## The isotopically pure lattice thermal conductivity at 300 K across crystals of space group P-43m: locating a target value

Sequential PBEsol calculations in VASP are used to identify, among 14 crystals of space group P-43m, a crystal with an isotopically pure lattice thermal conductivity at 300 K of 150 W/(m K) within 6 W/(m K).

The following table lists the known mean atomic mass of each candidate.

| candidate | mean atomic mass (u) |
|---|---|
| ZnHg3S4 | 99.4 |
| Be3CdSe4 | 56.9 |
| MgCd3Se4 | 84.7 |
| Be4TeS3 | 32.5 |
| Zn4Se3O | 64.3 |
| In4SbP3 | 84.2 |
| Cd4TeSe3 | 101.8 |
| Mg3ZnO4 | 25.3 |
| B4P3N | 18.8 |
| Al4SbP3 | 40.3 |
| AlGa3Sb4 | 90.4 |
| In4BiP3 | 95.1 |
| AlB3N4 | 14.4 |
| NbCu3Se4 | 74.9 |

The selection is guided by earlier results for crystals of space group P-43m: in these, the isotopically pure lattice thermal conductivity at 300 K mostly falls as the mean atomic mass rises.

Initial candidate: ZnHg3S4, with 1 W/(m K).

The last value lies below the target. Moving to a lower mean atomic mass, AlB3N4 (14.4 u) is calculated, and 149 W/(m K) is obtained.

AlB3N4 meets the target with 149 W/(m K) (target 150 W/(m K)), after two runs.